## Screening crystals of space group I4/m by effective hole mass

Among 8 crystals of space group I4/m, the aim was to find one whose effective hole mass is 0.395 mₑ, give or take 0.020 mₑ. Each candidate was calculated in turn with PBEsol, using CP2K 2026.2.

Earlier calculations already give us the band gap for every candidate, listed here:

\begin{tabular}{lr}
\hline
candidate & band gap (eV) \\
\hline
Sr2NbBiO6 & 2.1 \\
Ca2TaSbO6 & 1.8 \\
Sc4InN5 & 0.9 \\
Sr2NbSbO6 & 1.3 \\
ZrHfPb2O6 & 2.1 \\
Sr4CaO5 & 3.4 \\
Ba4CaO5 & 2.1 \\
Sc4GaN5 & 0.5 \\
\hline
\end{tabular}

Within crystals of space group I4/m, earlier results point to a larger effective hole mass for those with a larger band gap in most cases, so I used that as a guide.

1. First up was Sr2NbBiO6, at 0.416 mₑ.
2. Since the result is above the target, I picked Sr2NbSbO6, whose band gap is smaller, at 1.3 eV. It came out at 0.325 mₑ.
3. Fitting a straight line to the last two results gives a band gap of 1.9 eV or so for the target. Among the rest, Ca2TaSbO6 is closest at 1.8 eV, and its value came to 0.395 mₑ.

So this is the crystal in question, and the search ended after three runs.